Using PBE in the unnamed code, we calculate the volume per atom of 11 crystals that contain silicon one by one until a value of 17.61 Å³, within 0.60 Å³, is found. Before the search begins, the mean atomic mass is known for all candidates. The values are listed below.

| candidate | structure | mean atomic mass (u) |
|---|---|---|
| Si2B2C | P-6m2 | 18 |
| GaSiP | P4/nmm | 43 |
| Si5C3 | P-4m2 | 22 |
| Zn2Si3N | P4/mmm | 38 |
| SiSeF2 | P6/mmm | 36 |
| MgSi6C6 | P1 | 20 |
| CsSi3 | P-3m1 | 54 |
| Y2SiF2 | P-3m1 | 49 |
| SiSn4 | R-3m | 101 |
| Si2Sn3 | P-6m2 | 82 |
| W2Si | I4/mcm | 132 |

We know from earlier results that, within crystals that contain silicon, a higher mean atomic mass usually comes with a larger volume per atom, and we let this guide the choice. Our first calculation is for Si2Sn3, and the result is 23.53 Å³. We are above the target, so a crystal with a lower mean atomic mass comes next. For CsSi3, with 54 u, the value is 27.20 Å³. For CsSi3 the value has moved the wrong way, although the mean atomic mass suggested otherwise. This is a reminder that the mean atomic mass is only a rough guide, and the search continues. Since the value is too high, we choose Si2B2C, which has a lower mean atomic mass of 18 u. The calculation yields 9.67 Å³. From a straight line through the two latest results, the target should be near a mean atomic mass of 34 u. The nearest candidate left is SiSeF2, at 36 u, with a result of 17.59 Å³. With this value inside the tolerance, the search is complete after four runs, and this crystal is the one sought.